**Searching crystals of three elements for a target band gap**

Which of 12 crystals of three elements has a band gap of 1.852 eV, within 0.100 eV? Each candidate is calculated in turn. The calculations use TASK in GPAW. The geometries were not relaxed in these runs. They had been relaxed with PBE before. Known values of the mean atomic mass for the candidates are these.

| candidate | structure | mean atomic mass (u) |
|---|---|---|
| ZnIn2O4 | spinel | 51.3 |
| Zr3Ge3N8 | R3 | 43.1 |
| ZnCdO2 | P-4m2 | 52.4 |
| ZnHgSe2 | P6_3mc | 106.0 |
| Zn2SeS | P3m1 | 60.4 |
| SiGeS4 | P2_1 | 38.2 |
| Si3CO8 | C2/m | 18.7 |
| CsLuS2 | R-3m | 93.0 |
| MgAgF3 | cubic perovskite | 37.8 |
| Rb3Au3Sb2 | R-3m | 136.4 |
| LaAlO3 | cubic perovskite | 42.8 |
| Al3BN4 | P3m1 | 18.5 |

Earlier results cover crystals of three elements. In them, a smaller band gap usually accompanies a higher mean atomic mass. That trend guides which candidate comes next.

A first calculation for ZnCdO2 gives 1.080 eV.

The result is too low. Next comes MgAgF3, with a lower mean atomic mass of 37.8 u. Its value is 4.117 eV.

A straight line through the last two results puts the target at a mean atomic mass of about 48.7 u. Of the remaining candidates, ZnIn2O4 comes nearest, at 51.3 u. It gives 2.685 eV.

No crystal was found. By the guiding rule, the mean atomic mass should lie between 51.3 u and 52.4 u. None of the remaining candidates has a mean atomic mass in that window. The nearest value was 1.080 eV, for ZnCdO2. The target was 1.852 eV.